Which of the 13 crystals that contain titanium reaches a formation energy of -3.08 eV/atom, within 0.10 eV/atom? The candidates are calculated in turn with PBE, using the unnamed code. The table below lists the volume per atom of every candidate, taken from earlier calculations.

```
candidate,volume per atom (Å³)
ScHfTiCuO6 (R3),11.754
TiWSi2 (P-6m2),14.996
TiSiC2 (Cm),11.832
TiNbMn2O6 (R3),11.335
ZrTi2Nb2N5 (Imm2),10.613
CaTi2PbSO5 (Amm2),15.146
Ti4CrFe2Ir (R3m),13.677
TiAl2CoNi2 (Amm2),12.654
TiTaSi2 (Pm),15.342
TiTaMo4 (Amm2),16.154
Sr4Ti3O10 (I4/mmm),12.904
ZrTiO4 (P4/mmm),10.312
Ti2Pb2N3F3 (Pmmm),13.467
```

Among crystals that contain titanium, a larger volume per atom has mostly been found together with a higher formation energy in earlier results. The search makes use of this.

The calculation for TiTaSi2, the first candidate, yields -0.39 eV/atom. The result exceeds the target. The next candidate therefore has a smaller volume per atom: ZrTi2Nb2N5 (10.613 Å³), which gives -1.40 eV/atom. Too high. We move to a smaller volume per atom and take ZrTiO4, whose volume per atom is 10.312 Å³. The result is -3.01 eV/atom. The result falls within the tolerance, and the search among the crystals stops here after three runs.